The aim here is to find the pressure for which SnSiO4 (F-43m) has a lattice parameter a of 8.157 Å, within 0.003 Å, using MACE-MPA-0 calculations in MACE 0.3.16. Runs are limited to 0, 0.5, 1, 1.5 and 2 GPa, and no intermediate settings are available.

The first run, at 0 GPa, gives 8.195 Å.

Physically, pressure usually shortens the lattice parameters. As the value so far is too high, the next run was made with 0.5 GPa, which yields 8.181 Å.

From the last two runs, a linear estimate puts the target at roughly 1.36 GPa. The run at 1.5 GPa, the nearest available setting, gives 8.156 Å.

The deviation from the target is now within the tolerance. In all, three runs were made.

A summary of these runs, in the order in which they were performed, is given in the following table.

```
pressure (GPa),a (Å)
0,8.195
0.5,8.181
1.5,8.156
```